A sequence of runs with PBE0@PBE in GPAW is carried out to identify the pressure at which the minimum direct gap of La2O3 (P-3m1) equals 6.51 eV within 0.01 eV. The calculations were carried out on structures that had already been relaxed with PBEsol. The settings considered here are restricted to 0, 3, 6 and 9 GPa.

At 9 GPa, a value of 6.48 eV is obtained. The first calculation used the setting at one end of the range and gave a value below the target. The search was accordingly restricted to the remaining side, where 3 GPa yielded 6.54 eV. From a straight line through the two most recent results, the target is expected at about 6.0 GPa. The run is made at 6 GPa, the nearest available setting, and gives 6.51 eV. This lies within the tolerance, and the search was concluded after three runs.

For reference, the runs discussed above are collected in the table below in the sequence in which they were carried out.

```
pressure (GPa)  minimum direct gap (eV)
9                                  6.48
3                                  6.54
6                                  6.51
```